Using VASP at the r2SCAN+rVV10 level, I search for the number of layers that brings the band gap of GeO (P4/nmm) to 2.72 eV, with a tolerance of 0.08 eV. For this question I was limited to 1, 2, 3 and 5 layers.

The initial run at 5 layers gives a value of 1.17 eV. My first result, obtained at one limit of the settings, was below the target. With only one direction left to explore, I ran 3 layers next and obtained 1.45 eV.

The last step helped but did not go far enough. A run further on, at 2 layers, yields 1.78 eV. Moving on in the same direction to 1 layer, since the last step fell short, I find 2.73 eV. The result agrees with 2.72 eV within the tolerance, which concluded the search. In total I made four runs.